Matching a set minimum direct gap across crystals that contain aluminium

The target is a minimum direct gap of 3.1 eV, within 0.1 eV. The candidates are 12 crystals that contain aluminium. One candidate at a time is calculated with r2SCAN0 in VASP. Before these calculations, all structures were relaxed with PBE. Already known for all candidates is the mean atomic mass. It appears in the table.

| candidate | structure | mean atomic mass (u) |
|---|---|---|
| ScAlN2 | Pna2_1 | 25.0 |
| GaAlSb2 | P3m1 | 85.1 |
| YScAlBiO6 | R3 | 46.6 |
| Sc2AlN3 | I4/mmm | 26.5 |
| YSc2AlN4 | P2/m | 32.7 |
| ScAlN2 | P4/mmm | 25.0 |
| LaSc2AlN4 | P2/m | 39.0 |
| Al2GaN3 | P3m1 | 27.6 |
| Al3SbAs2 | Pm | 58.8 |
| AlTlH4 | I4/mcm | 39.2 |
| AlBN2 | P-6m2 | 16.5 |
| AlCuS2 | I-42d | 38.7 |

Among crystals that contain aluminium, a higher mean atomic mass mostly goes with a smaller minimum direct gap. This rule comes from earlier results. It is used to pick the next candidate.

The calculation for ScAlN2 (Pna2_1) comes first. Its minimum direct gap is 5.4 eV. The target is lower. Hence YScAlBiO6 is tried, whose mean atomic mass is higher at 46.6 u. Its value is 4.6 eV. This is above the target. The next candidate should have a higher mean atomic mass. The choice is Al3SbAs2 (58.8 u), which gives 2.6 eV. The search ends without a match. The results so far and the rule that guided the search place the wanted mean atomic mass between 46.6 u and 58.8 u. No untried candidate has a mean atomic mass in that range. The closest result was that of Al3SbAs2, at 2.6 eV.